Target: a mean nearest-neighbour distance of 2.2060 Å for Ba2ZrSnO6 (Fm-3m), to within 0.0020 Å, by varying the pressure. Calculations were done with rigid-ion Morse in LAMMPS. Only 0, 2, 4, 6 and 8 GPa can be used as settings for the runs.

Starting at 0 GPa, we obtain 2.2399 Å.

Because pressure usually brings the atoms closer together, a result that is too high calls for a move towards 2 GPa. That run gives 2.2305 Å.

A straight line through the last two runs reaches the target at about 7.2 GPa. The nearest available setting is 8 GPa, which gives 2.2055 Å.

That falls within the tolerance, which ends the search after three runs.